# Search over strain along [1-100] under uniaxial stress for a target volume per atom of ZnSiO3 (R-3)

Calculations with PBE in the unnamed code are used to find the strain along [1-100] under uniaxial stress at which the volume per atom of ZnSiO3 (R-3) comes to 9.297 Å³, within 0.006 Å³. The runs are limited to -1.5, -0.75, 0, +0.75 and +1.5 %, and no other settings can be calculated.

A first run was made at 0 %, giving 9.323 Å³. The result so far is too high. Given that stretching a crystal usually gives it more volume, the appropriate next setting is -1.5 %, and the value obtained with it is 9.277 Å³.

A straight line through the last two runs reaches the target at about -0.85 %. The nearest available setting, -0.75 %, was run next and gave 9.296 Å³. The tolerance is met, so the search is ended here.